For MgSe (rock salt) we ask which volume per atom gives a band gap of 1.86 eV within 0.01 eV. The answer comes from a series of BLYP+D3(BJ) calculations carried out in VASP. We can only run the calculation at the following settings: 18.746, 19.137, 19.528 and 20.246 Å³.

The first run, at 19.528 Å³, gives 1.93 eV. We are above the target and need a second point to find the direction. At 19.137 Å³ the result is 1.97 eV.

A straight line through the last two runs reaches the target at about 20.21 Å³. The nearest setting available is 20.246 Å³, and it gives 1.86 eV. Since this lies within the tolerance, we stop here.